Here 10 crystals of space group Pm are searched for a Debye temperature of 269 K, within 9 K. SevenNet-0 runs in SevenNet take them one after another. Earlier calculations give the mean nearest-neighbour distance of each candidate:

```
candidate,mean nearest-neighbour distance (Å)
Mn3CoB4,1.96
CoPt3Si3Ge,2.39
PtPb3Te2Se2,2.78
Al4NiPtIr2,2.54
GeSn5N8,2.00
Si3Ge2SnC2,2.05
NiAg4PdSn2,2.83
Co3Ni5Si3Ge5,2.33
Ni3PtSi2Ge2,2.36
NiCu4AgSn2,2.64
```

Earlier results for crystals of space group Pm show that a larger mean nearest-neighbour distance mostly goes with a lower Debye temperature. This guides the choice.

A first run on NiCu4AgSn2 returns a Debye temperature of 217 K. To bring the value up, the next candidate has a smaller mean nearest-neighbour distance: Al4NiPtIr2 (2.54 Å). It returns 247 K. A straight line through the last two results puts the target at a mean nearest-neighbour distance of about 2.47 Å. Closest among those left is CoPt3Si3Ge (2.39 Å), which gives 234 K. Mean nearest-neighbour distance pointed one way, but the result for CoPt3Si3Ge went the other. The rule of thumb has limits. To bring the value up, the next candidate has a smaller mean nearest-neighbour distance: Ni3PtSi2Ge2 (2.36 Å). It returns 270 K. The search ends with Ni3PtSi2Ge2, at 270 K, after four runs.